An elastic constant C12 of 35.0 GPa, within 5.0 GPa, is looked for among 15 crystals of three elements. Candidates are calculated singly with LDA in Quantum ESPRESSO 7.5. For reference, volume per atom is listed below for all candidates, taken from calculations made earlier.

| candidate | structure | volume per atom (Å³) |
|---|---|---|
| BaMgGe | half-Heusler | 30.53 |
| PbGeO3 | cubic perovskite | 11.02 |
| MgPb2S3 | P-3m1 | 22.25 |
| BaZrO3 | I4/mcm | 14.30 |
| CoPtSi | half-Heusler | 13.15 |
| NbRuSi | half-Heusler | 16.43 |
| RbGaF4 | I-4m2 | 15.79 |
| Zn4TeO7 | F-43m | 13.02 |
| MgBe2As2 | P-3m1 | 15.26 |
| BeHgS2 | R3m | 18.68 |
| Al2PN | R-3m | 11.56 |
| BaTiO3 | R3m | 12.30 |
| LiAg2Ge | Heusler | 15.03 |
| TiNiSi | half-Heusler | 13.65 |
| In3AsP2 | I-4m2 | 25.55 |

Previous calculations on crystals of three elements mostly show a lower elastic constant C12 for those with a larger volume per atom. The search was guided accordingly.

MgBe2As2 is calculated first, and its elastic constant C12 comes out as 46.1 GPa. The result is above the target. NbRuSi, whose volume per atom is larger (16.43 Å³), is calculated next, and 177.9 GPa is obtained. For NbRuSi, the value moved away from the target, contrary to the rule of thumb. The volume per atom is therefore not the only factor, and the search goes on. Since the value is too high, a larger volume per atom is looked for. BaMgGe (30.53 Å³) is chosen and gives 17.0 GPa. The value lies below the target, and a candidate with a smaller volume per atom is taken: In3AsP2 (25.55 Å³), which gives 31.6 GPa. This crystal matches the target of 35.0 GPa within the tolerance and is taken as the result of the search.